The question is which thickness of a film with (11-20) faces brings the electron affinity of MgZnO2 (R-3m) to 4.130 eV, within 0.020 eV. Calculations with PBE in Quantum ESPRESSO 7.5 answer it. The available settings are 4.6, 6.1, 7.6 and 9.1 Å. No others can be run.

The search starts at 9.1 Å. The result is 3.785 eV.

The first setting lay at the edge of the range. The resulting value was too low. The search could only continue in one direction. It continued with 6.1 Å. The value there is 3.883 eV.

The last step helped but fell short. At 4.6 Å, further along, the result is 4.116 eV.

This matches the target within the tolerance. The search ends here.